This search varies the biaxial strain in the (0001) plane for TlBiSe2 (R-3m) until its mean nearest-neighbour distance comes within 0.0010 Å of 3.0233 Å. Each run uses r2SCAN+rVV10 in VASP 6.6.1. Runs are possible only at -1, 0, +1 and +2 %.

Starting at 0 %, the calculation returns 3.0307 Å. The value so far is too high. Since stretching a crystal usually moves its atoms apart, the next run uses -1 %. It gives 3.0228 Å. With this result inside the tolerance, the search ends. It takes two runs in all.